## Finding the biaxial strain in the (100) plane at which Si3Ge3N8 (Cc) reaches a target band gap

The band gap of Si3Ge3N8 (Cc) depends on the biaxial strain in the (100) plane. Using HSE06@PBE in GPAW, we search for the setting that brings it to 5.01 eV, within 0.01 eV. Before the present calculations, all structures were relaxed with PBEsol. Only the settings -1.5, -1, -0.5 and 0 % can be used in the calculations.

The run at -1 % serves as a starting point and gives 4.98 eV. Too low so far. To find out which way the value moves, we try -1.5 % and obtain 5.01 eV. The result falls within the tolerance, and the search stops after two runs.